# Finding a minimum direct gap match among crystals that contain zinc

Target: minimum direct gap of 2.1 eV, tolerance 0.1 eV, among 11 crystals that contain zinc. Minimum direct gap is computed per candidate, using PBEsol in GPAW. These calculations start from structures relaxed with PBE.

The table lists the known mean atomic mass of each candidate.

| candidate | structure | mean atomic mass (u) |
|---|---|---|
| V2Zn2O7 | C2/m | 31 |
| ZnSnO3 | Pnma | 46 |
| ZnGeN2 | Pna2_1 | 42 |
| MgZn2HgTe4 | P-4m2 | 108 |
| Zn3Cd5Se8 | Cm | 87 |
| Zn3SnO4 | P3m1 | 47 |
| Zn2SeS | Pmc2_1 | 60 |
| HfZnF6 | Fm-3m | 45 |
| Zn2GeP2Br2 | C2 | 61 |
| Li6ZnO4 | P4_2/nmc | 16 |
| ZnSiO3 | C2/m | 28 |

Guide for the selection: in earlier results for crystals that contain zinc, mean atomic masses and minimum direct gaps mostly move in opposite directions.

1. Starting point Zn3SnO4, result 0.6 eV.
2. Result too low. Next candidate ZnSiO3, mean atomic mass 28 u, lower than before. Result 2.6 eV.
3. A straight line through the last two results puts the target at a mean atomic mass of about 33 u. Closest remaining: V2Zn2O7 (31 u), giving 2.4 eV.
4. This is too high, so a crystal with a higher mean atomic mass comes next: ZnGeN2, whose mean atomic mass is 42 u. It gives 1.7 eV.

Search closed without a match. From the results so far and the selection rule, the wanted crystal should have a mean atomic mass between 31 u and 42 u, but none of the untried candidates falls in that range. Closest result: 2.4 eV for V2Zn2O7.